# A target volume per atom among crystals that contain barium

The aim is a volume per atom of 27.88 Å³, within 2.00 Å³, among 16 crystals that contain barium. Each candidate gets its own LDA calculation in VASP. The mean atomic mass of each candidate is already known and is listed below.

| candidate | mean atomic mass (u) |
|---|---|
| BaSrI4 (P4/mmm) | 122.09 |
| BaTiO3 (cubic perovskite) | 46.64 |
| BaS (CsCl type) | 84.70 |
| BaC2 (I4/mmm) | 53.78 |
| BaTlO3 (cubic perovskite) | 77.94 |
| BaO (NiAs type) | 76.66 |
| Ba2IrO4 (I4/mmm) | 75.84 |
| BaC2 (C2/c) | 53.78 |
| BaSr (CsCl type) | 112.48 |
| BaS (NiAs type) | 84.70 |
| BaSn5 (P6/mmm) | 121.81 |
| KBa3 (Fm-3m) | 112.77 |
| BaSn2 (P-3m1) | 124.92 |
| BaMgAsF (P4/nmm) | 63.89 |
| BaO2 (I4/mmm) | 56.44 |
| BaTe (zinc blende) | 132.47 |

Guiding the choice: in earlier results for crystals that contain barium, those with a higher mean atomic mass mostly had a larger volume per atom. For BaTe, the first candidate, the calculated volume per atom is 56.02 Å³. With the value too high, BaO comes next for its lower mean atomic mass of 76.66 u, and it gives 19.75 Å³. Below target, so the next pick is BaS (CsCl type), whose mean atomic mass, 84.70 u, is higher. Result: 26.59 Å³. This is the crystal we were looking for, so the search stops here.